# Finding the share of V replaced by W at which V (bcc) has the desired mean nearest-neighbour distance

Runs with PBEsol in VASP 6.6.1 were used to locate the share of V replaced by W at which the mean nearest-neighbour distance of V (bcc) equals 2.5675 Å to within 0.0090 Å. The set of possible settings is fixed: 0, 25, 50, 75 and 100 %.

Starting at 25 %, the result is 2.6054 Å.

The value is above the target. With a single point the direction is unknown, so I tried 75 % next, which gives 2.6916 Å.

Linearly, the last two runs point to about 3 %. The nearest setting is 0 %, and the calculation there gives 2.5628 Å.

That result is within the tolerance of the target, which ends the search.

The runs from the description above, listed in the order they were done:

| share replaced (%) | mean nearest-neighbour distance (Å) |
|---|---|
| 25 | 2.6054 |
| 75 | 2.6916 |
| 0 | 2.5628 |